At which pressure does the maximum zone-centre phonon frequency without LO shift of GeSnS2 (Pmn2_1) reach 295.88 cm⁻¹, within 0.50 cm⁻¹? I answer this with rVV10 calculations in the unnamed plane-wave code. For this exercise, runs are possible at 0, 2, 4 and 8 GPa only.

I start at 0 GPa and get 294.27 cm⁻¹.

My first run already used a setting at one end of the range, and its value came out too low. That leaves only settings on one side, so I try 2 GPa next. It gives 295.82 cm⁻¹.

This is within the tolerance of the target, so I stop here after two runs.